HfTiGe2 (Amm2): density against biaxial strain in the (001) plane

At which biaxial strain in the (001) plane does the density of HfTiGe2 (Amm2) reach 8.48 g/cm³, within 0.01 g/cm³? Calculations with PBE in CP2K answer this. Runs are possible only at 0, +1, +2 and +3 %.

At 0 %, the first run yields 8.63 g/cm³. The value so far is too high. We know that stretching a crystal usually lowers its density. This points to +1 % as the next setting. It gives 8.55 g/cm³. A straight line through the last two runs reaches the target at about +1.9 %. The nearest available setting is +2 %. It gives 8.48 g/cm³. The tolerance is met, so the search ends. It took three runs in total.